Screening crystals of space group F222 for a target shear modulus

This memo reports a search among 13 crystals of space group F222 for one with a shear modulus of 92.62 GPa, to within 2.00 GPa. Candidates are calculated one after another with PET-MAD-S 1.6 using UPET. For each candidate, the mean nearest-neighbour distance is already known from earlier calculations:

| candidate | mean nearest-neighbour distance (Å) |
|---|---|
| TaNbGe4 | 2.638 |
| HfTiSi2Ge2 | 2.626 |
| HfTiSi4 | 2.583 |
| TiWSi2Ge2 | 2.555 |
| ZrTiSi2Ge2 | 2.635 |
| TiNbSi2Ge2 | 2.580 |
| HfNbGe4 | 2.673 |
| TiNbSi4 | 2.539 |
| ZrWSi4 | 2.582 |
| Cd2CuAuPb2 | 2.873 |
| NbWSi4 | 2.561 |
| TiNbGe4 | 2.628 |
| HfWSi4 | 2.567 |

Earlier results for crystals of space group F222 show that those with a larger mean nearest-neighbour distance mostly have a lower shear modulus. This guides the choice of candidates. First up is TiWSi2Ge2, at 116.81 GPa. That is too high, so a crystal with a larger mean nearest-neighbour distance is next: TiNbGe4, with a mean nearest-neighbour distance of 2.628 Å. It gives 91.46 GPa. Target of 92.62 GPa met. This crystal is the one the search was after.